Looking through crystals of space group P-4m2 that contain nickel for a crystal with a given transverse speed of sound

Which of 11 crystals of space group P-4m2 that contain nickel has a transverse speed of sound of 3.41 km/s, within 0.06 km/s? We calculate the transverse speed of sound one candidate at a time with MACE-MPA-0 in MACE.

The table below gives the known mean atomic mass of each candidate.

```
candidate      mean atomic mass (u)
Co3Ni3PtW                      91.5
Fe2Ni3Pt3                     109.1
CrFeNi3Pt3                    108.6
NiPd2PtGe2                    102.0
Ti2MnAl2FeNi2                  47.2
Fe2Ni3Au3                     109.8
Fe2Co2Ni7Cu                    58.7
MnFeCo2Ni4                     57.9
MnFe2Co2Ni7                    57.9
MnCo3Ni3Pt                     75.4
FeCo3Ni3Pt                     75.5
```

For crystals of space group P-4m2 that contain nickel, earlier results suggest a simple guide: a higher mean atomic mass usually comes with a lower transverse speed of sound.

First up is MnCo3Ni3Pt. Its transverse speed of sound is 3.09 km/s. With the result below the target, the next choice is Fe2Co2Ni7Cu, which has a lower mean atomic mass of 58.7 u. Its result is 3.33 km/s. That is too low, so the next candidate should have a lower mean atomic mass: MnFeCo2Ni4, with 57.9 u. It gives 3.39 km/s. That is a hit: MnFeCo2Ni4 gives 3.39 km/s, close enough to 3.41 km/s, found after three runs.